Pressure required for a target volume per atom in HfN (rock salt)

The aim was a volume per atom of 11.48 Å³ for HfN (rock salt), with a tolerance of 0.04 Å³, reached by varying the pressure. All runs were done in VASP 6.6.1 at the PBE level. Runs were available for 0, 5, 10 and 20 GPa, and only for these.

The search began at 0 GPa, which gave 11.65 Å³. The value so far was too high. Because pressure lowers the volume per atom, the next run used 10 GPa, which gave 11.26 Å³. A straight line through the last two runs reached the target at about 4.4 GPa. The nearest available setting was 5 GPa, which gave 11.45 Å³. This was within the tolerance, and the search ended after three runs.